Finding the pressure that gives PtSe2 (CdI2 type) a desired change in volume per atom

At which pressure does the change in volume per atom of PtSe2 (CdI2 type) come to -2.8 %, within 0.1 %? We settle this by calculations with PBE+D3(BJ) in GPAW. Calculations are available only at the following settings: 0.5, 1, 1.5 and 2 GPa.

The search opens with a run at 1.5 GPa, which gives -2.2 %. The value is above the target, but a single run does not show the direction, so we try 2 GPa next and obtain -2.8 %. Since this agrees with -2.8 % within the tolerance, the search is complete after two runs.